# The share of S replaced by Se required for a chosen mean nearest-neighbour distance in FeCo8S8 (Fm-3m)

We wish to determine the share of S replaced by Se for which FeCo8S8 (Fm-3m) has a mean nearest-neighbour distance of 2.2532 Å, allowing a tolerance of 0.0050 Å. Each trial is a calculation with PBE, carried out in SIESTA. Only the settings 0, 37.5, 50, 75 and 100 % may be used for runs. Intermediate values are not accessible.

Starting at 50 %, we obtain 2.2383 Å. The value falls short of the target, but one run does not tell us which way to proceed. We therefore try 100 %, which gives 2.3054 Å. Between 50 % and 100 % the target must be crossed. Accordingly we calculate at 75 % and find 2.2505 Å. This value is close enough to 2.2532 Å, and the search is complete after three runs.